This problem asks for the strain along [0001] under uniaxial stress that brings the band gap of Zn2Cd2SeS3 (R3m) to 0.980 eV, within 0.020 eV. Each run is an r2SCAN+D3(BJ) calculation in VASP 6.6.1. The structures entering these calculations were taken from an earlier relaxation with r2SCAN. Only the settings -1.5, 0, +1.5 and +3 % are available for the runs.

Starting at +1.5 %, the calculation gives 0.873 eV. This is below the target. To learn which way to go, a second run is made at +3 %, which gives 0.759 eV.

A linear estimate from the last two results places the target at about +0.1 %. The closest setting available, 0 %, gives 0.967 eV. The result agrees with the target of 0.980 eV within the tolerance, so the search is complete after three runs.